We want to find the share of W replaced by Nb at which W3O8 (Cmmm) has a density of 9.0 g/cm³, give or take 0.2 g/cm³. To get there, we run PBE in CP2K 2026.2. We can only run it at 0, 33.3, 66.7 and 100 %, so those are the settings to pick from.

First try: 33.3 %, which gives 7.5 g/cm³.

That's too low, and from one run we can't tell which way to go, so we try 0 %. It gives 8.9 g/cm³. This is close enough to 9.0 g/cm³, within the tolerance, so the search is done after two runs.